Target: a band gap on the k-point mesh of 1.7 eV, give or take 0.1 eV. Candidates: 10 crystals that contain germanium. Method: PBE+U in VASP, one crystal per run. Gaps under 0.1 eV are given as zero.

For each candidate we already have the mean atomic mass:

| candidate | structure | mean atomic mass (u) |
|---|---|---|
| Fe3GeO5 | Pmn2_1 | 35.57 |
| Eu2MnGe2O7 | P-42_1m | 51.34 |
| Eu2Ge5N8 | Pmn2_1 | 51.94 |
| MnAlGeO4 | Pnma | 31.22 |
| Rb2Ni3Ge5O14 | P-1 | 38.92 |
| LiGd2SiGe2 | Pnnm | 82.46 |
| V2FeGe2O8 | P2_1/c | 33.15 |
| EuPtGe2 | Immm | 123.08 |
| Gd2CoGe2 | C2/m | 103.74 |
| LiCoGe2O6 | C2/c | 30.71 |

Among crystals that contain germanium, a higher mean atomic mass has mostly gone with a smaller band gap on the k-point mesh in earlier results, so the search uses that. First candidate: V2FeGe2O8. Its band gap on the k-point mesh comes out at 2.1 eV. Since that is too high, we pick a crystal with a higher mean atomic mass, namely Eu2MnGe2O7 at 51.34 u. It gives 0.7 eV. On a straight line through the last two points, the target needs a mean atomic mass of roughly 38.35 u. Nearest among those left: Rb2Ni3Ge5O14, at 38.92 u. It gives 1.7 eV. So this is the crystal we were looking for.